Here the question is at which biaxial strain in the (001) plane the in-plane stress of Mn2CoNi (P2/m) comes to -18.958 GPa (within 2.000 GPa). Calculations with PBEsol in VASP 6.6.1 provide the answer. Runs are available at -2.4, -1.2, +1.2 and +2.4 % and at no other settings.

The first run, at +2.4 %, gives 13.810 GPa. The value so far is too high. Since more stretching needs more tensile stress, the next run moved to -1.2 %, which gave -8.530 GPa. Following a straight line through the two most recent runs, we expect the target around -2.9 %. At -2.4 %, the nearest available setting, we obtain -18.265 GPa. This meets the target of -18.958 GPa within the tolerance, which concludes the search.